At which biaxial strain in the (001) plane does the band gap of Al4As3P (Cm) reach 1.60 eV, within 0.01 eV? We answer this with calculations using PBEsol in GPAW. Only the settings -2.25, -1.5, -0.75 and 0 % can be used for the runs, so we have to pick from this list.

The first run, at 0 %, gives 1.62 eV.
Here is what we know so far: the first run used the end of the range, and its value is too high. The remaining settings all lie on one side of it. Trying -0.75 % next, we get 1.57 eV.
No setting hits the target of 1.60 eV. It falls between the results for -0.75 % and 0 %, which sit next to each other, yet both miss by more than the tolerance. The nearest result comes from 0 %: 1.62 eV. Drawing a straight line between the two gives an estimate of about -0.30 %.